One candidate at a time, SevenNet-l3i5 calculations in SevenNet give the substitution energy of 14 copper-doped crystals, with the aim of reaching 2.68 eV within 0.10 eV. Earlier calculations give the following distance to the site's neighbours for each of the candidates.

| candidate | crystal structure | defect | mean distance to neighbours (Å) |
|---|---|---|---|
| MnAlFe2 | Heusler | Cu-doped, cell of 32 atoms | 2.5155 |
| MgGeP2 | I-42d | Cu-doped, cell of 40 atoms | 2.3284 |
| Al6Ni2IrRu3 | P4mm | Cu-doped, cell of 24 atoms | 2.6079 |
| VFeB2 | Amm2 | Cu-doped, cell of 28 atoms | 2.2441 |
| MgHgTeSe | R3m | Cu-doped, cell of 28 atoms | 2.5089 |
| Ta6AgAu | Pm-3 | Cu-doped, cell of 32 atoms | 2.8499 |
| AuSn | NiAs type | Cu-doped, cell of 32 atoms | 2.8056 |
| ZnGa2O4 | spinel | Cu-doped, cell of 28 atoms | 1.9997 |
| Mg3ZnO4 | C2/m | Cu-doped, cell of 32 atoms | 2.1694 |
| LaRu2 | cubic Laves | Cu-doped, cell of 24 atoms | 2.7457 |
| FeCoPt2 | P4/mmm | Cu-doped, cell of 32 atoms | 2.7084 |
| LiC6 | P6/mmm | Cu-doped, −3% biaxial strain in the (0001) plane, cell of 42 atoms | 2.6040 |
| Mg3H3N | Pm-3m | Cu-doped, cell of 28 atoms | 2.1215 |
| MgZnCdO3 | Imm2 | Cu-doped, cell of 30 atoms | 2.0344 |

Since earlier results for copper-doped crystals show that those with a larger distance to the site's neighbours mostly have a lower substitution energy, the distance to the site's neighbours of each candidate offered a guide to where its substitution energy would lie. Starting with Cu-doped Mg3ZnO4, the calculation gives 2.03 eV. This is below the target, and Cu-doped ZnGa2O4 is chosen next for its smaller distance to the site's neighbours of 1.9997 Å. It yields 2.69 eV. The crystal therefore meets the condition, and no further candidates need to be checked.